The search concerned NbCo2Pt (P4/mmm): at which strain along [110] under uniaxial stress would its volume per atom be 13.54 Å³, within 0.01 Å³? It was carried out with PET-OMat-S in UPET. Only the settings -2, -1, 0, +1 and +2 % were open to calculation.

Starting at +1 %, the calculation gave 13.48 Å³. The current result was too low. As stretching a crystal usually gives it more volume, the setting was moved to +2 %, where the value came out at 13.54 Å³. This result met the target of 13.54 Å³ within the tolerance, which ended the search after two runs.